# Locating a wanted formation energy among crystals that contain nickel

I ask which of 15 crystals that contain nickel has a formation energy of −0.4824 eV/atom, within 0.0200 eV/atom, and calculate the formation energy for one candidate at a time with PET-OMat-S in UPET.

The mean atomic mass of each candidate is already known and is listed below.

```
candidate           mean atomic mass (u)
FeNiPdPt (Pmmm)                      104
NiCu2 (Immm)                          62
TiNiGe (Pnma)                         60
ScZnNi (Cmcm)                         56
Al6CoNiRu (P3m1)                      42
In2NiSn (Heusler)                    102
NiPdTeSe (P3m1)                       93
Co5Ni4Ag (P3m1)                       64
CoNi6Pt (Fm-3m)                       76
MnZnNi2 (Pmmm)                        59
NiIr2RuSi8 (Cm)                       64
Ni4SiGe3 (Pm)                         60
Ni3Pd (P-6m2)                         71
MnCoNi3Pd3 (P-4m2)                    76
CoNi2Pt (P2/m)                        93
```

For crystals that contain nickel, earlier results show that a higher formation energy mostly comes with a higher mean atomic mass. This guides my choice among the candidates. I start with Co5Ni4Ag and obtain 0.1101 eV/atom. The value exceeds the target. Next comes ScZnNi, with a lower mean atomic mass of 56 u, and it gives −0.4770 eV/atom. This crystal fits −0.4824 eV/atom, and it ends the search after two runs.